Among 8 crystals that contain arsenic, the aim is to find a crystal with a bulk modulus of 69 GPa, within 2 GPa. Each candidate is calculated in turn, using PBEsol in VASP. The following table gives the volume per atom of the candidates, taken from calculations made earlier.

| candidate | volume per atom (Å³) |
|---|---|
| B2SbAs (P3m1) | 15.75 |
| Al6Sb3AsP2 (P31m) | 25.05 |
| ZnSnAs2 (I-42d) | 25.09 |
| Al2Ga3Sb3As2 (Cm) | 26.27 |
| InB2Sb2As (Imm2) | 20.75 |
| WAs2 (C2/m) | 16.73 |
| K4Mg4Sb3As (I4mm) | 30.17 |
| Sc4As3P (Pm-3m) | 19.44 |

In earlier results for crystals that contain arsenic, crystals whose volume per atom is larger mostly have a bulk modulus that is lower, which serves as a guide for the selection. For ZnSnAs2, the first crystal calculated, the bulk modulus is 61 GPa. The result falls short of the target, so the search moves to InB2Sb2As, whose volume per atom of 20.75 Å³ is smaller. It gives 84 GPa. A straight line through the last two results puts the target at a volume per atom of about 23.58 Å³. Of the remaining candidates, Al6Sb3AsP2 comes closest with 25.05 Å³, and it gives 64 GPa. The search ends here without a match. Taken together, the results so far and the rule that guided the search place the wanted crystal at a volume per atom between 20.75 Å³ and 25.05 Å³, yet none of the untried candidates falls in that range. The closest result came from Al6Sb3AsP2, at 64 GPa.